For Bi2Te3 (single layer), the aim is an ionisation energy of 5.706 eV, within 0.020 eV. The share of Te replaced by S is varied, and each setting is calculated with r2SCAN in VASP 6.6.1. The atomic positions and cell shapes had been optimised with PBE in advance. Calculations are available only at 0, 50, 83.3 and 100 %.

The search begins at 50 %, which yields 5.767 eV.

The result lies above the target. A single run gives no direction, so the next run is at 83.3 %. This yields 6.547 eV.

The direction of the last step was wrong. The search turns to 0 %, which yields 5.671 eV.

The neighbouring settings 0 % and 50 % bracket the target of 5.706 eV. Neither result lies within the tolerance. The closer of the two is 0 %, with 5.671 eV. A straight line between the two results reaches the target at about 18 %.